Finding the biaxial strain in the (010) plane that gives GaInS3 (Cm) a target minimum direct gap

The question is at which biaxial strain in the (010) plane the minimum direct gap of GaInS3 (Cm) reaches 2.24 eV, within 0.01 eV. This is answered by calculations with HSE06@PBE in GPAW. The crystal structures had been relaxed beforehand with LDA, a different method from the one used here. Calculations can be carried out at -0.75, 0, +0.75 and +1.5 % only.

The first run, at 0 %, gives 2.20 eV. The value is below the target. Since a single run does not show which way to go, a second one was made at +0.75 %, giving 2.08 eV. As the last step moved away from the target, a run at −0.75 % on the opposite side was made. It yields 2.24 eV. With this, the tolerance is satisfied and the search was stopped.